# Finding the pressure for a target lattice parameter b in Pt3TeSe4S (Cm)

The goal is the pressure at which Pt3TeSe4S (Cm) has a lattice parameter b of 3.741 Å, to within 0.001 Å. Runs use r2SCAN+D3(BJ) in GPAW. Only the settings 0, 1, 2 and 3 GPa are available for runs.

At 0 GPa, the calculation gives 3.750 Å. The current result is too high, and pressure usually shortens the lattice parameters. The search therefore moves to 1 GPa and obtains 3.749 Å. The change was in the right direction but too small. A run at 2 GPa yields 3.745 Å. The last two runs, joined by a straight line, point to about 3.0 GPa. The closest setting we can use is 3 GPa, giving 3.741 Å. This meets the target of 3.741 Å within tolerance, and the search ends after four runs in total.